In this example we had 12 crystals that contain aluminium and wanted to find one with a band gap of 1.57 eV, within 0.20 eV. We calculated the band gap with HSEsol in VASP, one candidate at a time. The structures used here came from an earlier relaxation with PBEsol.

The table below lists the mean atomic mass of each candidate, which was already known before the search.

```
candidate           mean atomic mass (u)
Sc2AlGaO6 (P-6m2)                     28
Al2InP3 (P3m1)                        44
AlSb (Cmcm)                           74
AlIn2SbAs2 (Imm2)                     88
Sc3Al2N5 (R-3m)                       26
Al3Ga2InAs3P3 (P1)                    54
AlGaIn2Sb2As2 (Pm)                    90
AlSbPN (P3m1)                         48
AlGa2As3 (Imm2)                       65
AlIn2N3 (Immm)                        50
ScAl4GaIn2O12 (P1)                    32
Sc2AlB3N6 (P31m)                      19
```

Among crystals that contain aluminium, a higher mean atomic mass had mostly gone together with a smaller band gap in earlier results. This pattern helped us decide which candidate to try.

The search started with Al3Ga2InAs3P3. The calculation gave 1.88 eV.

This was too high, so next we chose a crystal with a higher mean atomic mass: AlGa2As3, whose mean atomic mass is 65 u. It gave 1.67 eV.

Its result fell within the tolerance of the target, and we ended the search after two runs.